The question is at which pressure the minimum direct gap of Zn2InCuSe4 (I-42m) reaches 1.325 eV, within 0.006 eV. Calculations with HSE06 in the unnamed plane-wave code answer it. The crystal structures had been relaxed beforehand with PBE. Calculations are available only at 0, 0.5, 1, 1.5 and 2 GPa.

The search starts at 0 GPa, which gives 1.292 eV. The first run, at the extreme end of the available settings, gives a value below the target, so only the settings on one side remain. The next is 1 GPa, which gives 1.350 eV. By a linear estimate from the last two runs, the target lies at about 0.57 GPa. The nearest setting, 0.5 GPa, yields 1.322 eV. This is close enough to the target, and three runs suffice.